Search among films that contain silicon for a given ionisation energy

I want to find which of the 11 films that contain silicon reaches an ionisation energy of 4.3 eV, within 0.2 eV. To answer this I calculate one candidate at a time with r2SCAN+D3(BJ) in VASP 6.6.1. The crystal structures were relaxed beforehand with PBEsol.

From earlier calculations I already have the band gap of every candidate. They are listed here.

| candidate | crystal structure | film | band gap (eV) |
|---|---|---|---|
| SiO2(110) | C222_1 | 4.4 Å | 6.268 |
| SnSiO4(010) | Cmmm | 12.9 Å | 2.034 |
| MgSiO3(100) | – | 12 Å, O at the surface | 5.319 |
| Si2GeN4(010) | P2_1/m | 7.4 Å | 1.311 |
| Si3N4(0001) | P6_3/m | 7.3 Å | 2.318 |
| Si2PbC3(11-20) | P3m1 | 9.9 Å | 0.559 |
| CaMgSi(001) | Pnma | 16.5 Å | 0.237 |
| SiGeSn2(11-20) | R3m | 4.3 Å, H-capped | 2.029 |
| SiGeSn(001) | C2/m | 16.0 Å, H-capped | 0.803 |
| Mg2Si2SeO5(100) | – | 12 Å, Se at the surface | 1.237 |
| Mg2Si2SO5(100) | – | 12 Å, S at the surface | 3.076 |

For films that contain silicon, earlier results link a larger band gap to a higher ionisation energy in most cases. That guided which candidate I took.

The first candidate is CaMgSi(001), with an ionisation energy of 2.6 eV. The value lies below the target, which points to a larger band gap. The next candidate is SiGeSn2(11-20), with 2.029 eV, and it yields 5.1 eV. A linear estimate from the last two results points to a band gap near 1.456 eV. The closest remaining crystal is Si2GeN4(010), at 1.311 eV, which gives 6.1 eV. Contrary to the rule, Si2GeN4(010) ends up further from the target. Band gap does not decide everything, and the search goes on. Since the result is above the target, I picked a crystal with a smaller band gap: Si2PbC3(11-20), at 0.559 eV. It gives 4.3 eV. That is within tolerance of the target, so this is the crystal the search was for.